Finding a crystal with a target minimum direct gap among crystals of space group R3m

Here the search runs over crystals, not settings: 13 crystals of space group R3m, each calculated in turn with r2SCAN in VASP 6.6.1, until one has a minimum direct gap of 0.7 eV within 0.1 eV. The structures used here come from an earlier relaxation with LDA, a different method.

For guidance we use the mean atomic mass, which is known for all candidates:

```
candidate,mean atomic mass (u)
Si4GeC5,24.50
SiGe9,68.18
MgZn4HgS6,56.56
MgZnSe2,61.91
CaSnO3,41.36
Ga5SbAs2P2,68.22
ZnHgSe2,105.98
HfSi4GeN8,33.97
MgCdSe2,73.66
ScZnAlO4,28.76
MgZn3CdS5,49.32
Si5Sn3,62.07
MgHgSe2,95.71
```

We can use a trend from earlier results: in crystals of space group R3m, a higher mean atomic mass usually comes with a smaller minimum direct gap.

The first candidate is MgZn4HgS6, with a minimum direct gap of 1.6 eV. Since the value is too high, the next candidate has a higher mean atomic mass: MgCdSe2 with 73.66 u, giving 2.0 eV. The rule of thumb fails for MgCdSe2: its result moved away from the target. The mean atomic mass is not the whole story, so we go on. Since the value is too high, the next candidate has a higher mean atomic mass: MgHgSe2 with 95.71 u, giving 0.7 eV. This crystal meets the target within the tolerance, and the search ends after three runs.